Finding the biaxial strain in the (10-10) plane that gives RbLaS2 (R-3m) the volume per atom I want

The aim is to locate the biaxial strain in the (10-10) plane for which the volume per atom of RbLaS2 (R-3m) comes to 28.98 Å³ within 0.08 Å³, using PET-OMAD-S in UPET 0.3.1. Keep in mind that the available settings are limited to -2.4, -1.2, 0, +1.2 and +2.4 %.

Starting at 0 %, the calculation yields 29.75 Å³.

Because stretching a crystal usually gives it more volume, a result that is too high points toward −2.4 %. Running that setting gives 28.95 Å³.

That is within the tolerance of the target, so the search stops here.

An interpolation between the calculated points places exactly 28.98 Å³ at about −2.31 %.